## Finding the pressure that gives Zn2Cd3HgTe6 (P3m1) a target minimum direct gap

The task is to find the pressure at which Zn2Cd3HgTe6 (P3m1) has a minimum direct gap of 0.564 eV, to within 0.020 eV. The minimum direct gap is calculated with PBE in GPAW 26.7.0. Only the settings 0, 1.5, 3, 4.5 and 6 GPa are available for the runs, so the answer has to be one of these.

The search begins with a run at 0 GPa, which gives 0.304 eV. Next comes 3 GPa, which gives 0.492 eV. It is chosen because the first run, made at the extreme setting, gave a value that was too low, so only settings on the opposite side are left to try. From a straight line through the two latest points, the target should be near 4.1 GPa. At 4.5 GPa, the nearest possible setting, we get 0.567 eV. The search is therefore complete after three runs, with the result within the tolerance.